For YN (rock salt), which isotropic strain gives a shortest interatomic distance of 2.395 Å? Within 0.020 Å is close enough. Calculations with PBE in the unnamed plane-wave code will tell. Bear in mind that the runs are limited to -3.72, 0, +0.55 and +0.86 %.

Run one, at -3.72 %, returns 2.362 Å. So far the value is too low. Since stretching the lattice lengthens the bonds, the search moves to +0.55 %. The result is 2.466 Å. The results at -3.72 % and +0.55 % bracket the target. We try 0 %, which lies between them, and get 2.453 Å. The search ends without a match. Results for the neighbouring settings -3.72 % and 0 % bracket 2.395 Å, but neither is close enough. We keep -3.72 %, which gives 2.362 Å. A straight line between them meets the target near -2.37 %.